The question is at which pressure the density of B6PN5 (P-6m2) reaches 2.572 g/cm³, within 0.020 g/cm³. We answer it with r2SCAN+D3(BJ) calculations in VASP. Each run must use one of the settings 0, 2, 4 and 8 GPa. Other settings are not available.

At 0 GPa, the first calculation gives 2.246 g/cm³. Known from physics: pressure raises the density. With the current value too low, the search moves to 2 GPa and obtains 2.362 g/cm³.

A straight line through the last two runs reaches the target at about 5.6 GPa. The nearest available setting is 4 GPa, which gives 2.448 g/cm³. From a linear estimate through the two most recent runs, the target should lie at about 6.9 GPa. The next run is at 8 GPa, the nearest available setting, and gives 2.579 g/cm³. That meets the target of 2.572 g/cm³: at 8 GPa the result is 2.579 g/cm³. The search took four runs.